## Searching among crystals of space group Cmcm that contain cobalt for a given maximum atomic spin moment

Which of 8 crystals of space group Cmcm that contain cobalt reaches a maximum atomic spin moment of 2.4 μB, within 0.1 μB, is settled by calculation. With PBEsol in the unnamed plane-wave code, the candidates are treated one at a time. The table below lists the mean nearest-neighbour distance of each candidate, as known from earlier calculations.

```
candidate	mean nearest-neighbour distance (Å)
FeCo3Ge	2.389
CoCu3	2.436
VCo2SiGe	2.306
FeCo6Pt	2.467
SrYCoO4	2.015
FeCo2	2.440
SrCoTeO	2.228
ZrCoH3	1.729
```

Among crystals of space group Cmcm that contain cobalt, a larger mean nearest-neighbour distance has mostly gone together with a larger maximum atomic spin moment in earlier results, and the search makes use of this.

The first candidate is CoCu3, whose maximum atomic spin moment comes out as 1.5 μB.

To bring the value up, we move to a larger mean nearest-neighbour distance and take FeCo6Pt, at 2.467 Å. The calculation gives 2.6 μB.

Too high. Following the rule of thumb, we choose FeCo2, whose mean nearest-neighbour distance of 2.440 Å is smaller, and find 2.4 μB.

Since the result is within the tolerance, the search has found its crystal.